**Finding a crystal with a target mean nearest-neighbour distance among crystals of space group R3m**

Out of 17 crystals of space group R3m, which one has a mean nearest-neighbour distance of 2.917 Å, to within 0.040 Å? I calculated the candidates one by one with PET-MAD-S 1.6 in UPET.

The table below lists the mean atomic mass of each candidate, which is known in advance.

| candidate | mean atomic mass (u) |
|---|---|
| SnPbP2 | 97 |
| B2AsN | 28 |
| In7AsP6 | 76 |
| Hf3N2 | 113 |
| Si5C3 | 22 |
| AlGa4As4N | 62 |
| MgPbS2 | 74 |
| CdPbTeS | 120 |
| Si9Sn | 37 |
| Ga2AsN | 57 |
| Si6GeSn3 | 60 |
| Ga2SbAs | 84 |
| HfSnPb2O6 | 81 |
| GaIn4Sb2As3 | 100 |
| Ga7Sb6As | 92 |
| HfWMoC2 | 96 |
| Na2Li2TeSe | 44 |

Earlier results for crystals of space group R3m suggest that a higher mean atomic mass usually goes with a larger mean nearest-neighbour distance, and we use that to guide the choice. The first candidate is MgPbS2, with a mean nearest-neighbour distance of 2.550 Å. This is too low. Going to a higher mean atomic mass leads to Hf3N2, at 113 u, which gives 2.249 Å. The result for Hf3N2 moved away from the target, against the rule of thumb, so the mean atomic mass is not the only thing that matters here. Since the result is too low, I moved to a crystal with a higher mean atomic mass, namely CdPbTeS (120 u), which gives 2.918 Å. This crystal matches the target within tolerance, which ends the search.